Finding the share of Nb replaced by V that gives Nb4N5 (I4/m) a chosen density of states near the Fermi level

Let's find the share of Nb replaced by V at which the density of states near the Fermi level of Nb4N5 (I4/m) hits 0.210 states/eV per atom, within 0.020 states/eV per atom. We use VASP with r2SCAN for each run. Keep in mind that runs are possible only at 0, 25, 50, 75 and 100 %, and at no other setting.

Starting at 100 %, we get 0.552 states/eV per atom. Starting at the edge of the available settings gave a value above what we want. Nothing lies past that edge, so the search can only continue inward, with 50 %. That run gives 0.399 states/eV per atom. The last step helped but didn't go far enough. At 25 %, further along, we get 0.334 states/eV per atom. Closer, but not there yet. Going further, to 0 %, gives 0.222 states/eV per atom. Close enough, so no further runs are needed.